The goal is a density of 7.7 g/cm³ for InAg3O2 (Cmme), within 0.1 g/cm³. We look for the pressure that gives it. The runs use PBEsol in the unnamed plane-wave code. The catch is that runs exist for 0, 2, 4, 6 and 8 GPa and for nothing in between.

We start at 4 GPa. The result is 8.1 g/cm³.

The value came out too high. What we know is that pressure raises the density. So 2 GPa is the sensible next step. It gives 7.7 g/cm³. This is close enough to 7.7 g/cm³. We are done, after two runs.